# Search among crystals of space group P-3m1 for a target minimum direct gap

The minimum direct gap of 13 crystals of space group P-3m1 is calculated one candidate at a time, with r2SCAN+rVV10 in the unnamed plane-wave code, until one reaches 2.413 eV within 0.100 eV.

The table gives the formation energy of every candidate from earlier calculations.

```
candidate,formation energy (eV/atom)
SnPb2Se3,-0.593
Sr3MgNb2O9,-3.271
PbSb4Te7,-0.187
Sc2Ge2O5,-2.277
YIn2N3,-0.695
Sr3Nb2ZnO9,-3.063
YGa2N3,-0.717
GeBi4Te7,-0.225
AlInCu2O4,-1.735
CdSb4Te7,-0.181
Ge2Sb2Te5,-0.086
Ba2SrTi3O9,-3.504
YAl2N3,-1.425
```

Earlier results for crystals of space group P-3m1 show that a higher formation energy mostly goes with a smaller minimum direct gap. This guides the choice of candidates.

Starting with Ge2Sb2Te5 gives a minimum direct gap of 0.344 eV. The value lies below the target, so Sc2Ge2O5 is chosen for its lower formation energy, -2.277 eV/atom. It yields 1.085 eV. The result lies below the target, so Ba2SrTi3O9 is tried next, as its formation energy is lower (-3.504 eV/atom). It gives 2.374 eV. That is close enough to the target, and this crystal is the one looked for.